Finding the biaxial strain in the (100) plane that gives La4Ni3O8 (I4/mmm) the density we want

We now use VASP and PBE to find out at what biaxial strain in the (100) plane the density of La4Ni3O8 (I4/mmm) comes to 6.699 g/cm³, allowing a tolerance of 0.010 g/cm³. Only the following settings are available for the runs: -1, 0, +1 and +2 %.

At 0 %, the first run comes out at 6.885 g/cm³. With the value currently too high, we can use the fact that stretching a crystal usually lowers its density. This points us to +1 %, which gives 6.793 g/cm³. Using a linear estimate based on the last two runs, the target should lie at about +2.0 %. We try +2 %, the nearest available setting, which gives 6.702 g/cm³. The result is close enough to the target value of 6.699 g/cm³, so no further runs are needed.

For reference, here are all of the runs from this example, in the order we made them.

| strain (%) | density (g/cm³) |
|---|---|
| 0 | 6.885 |
| 1 | 6.793 |
| 2 | 6.702 |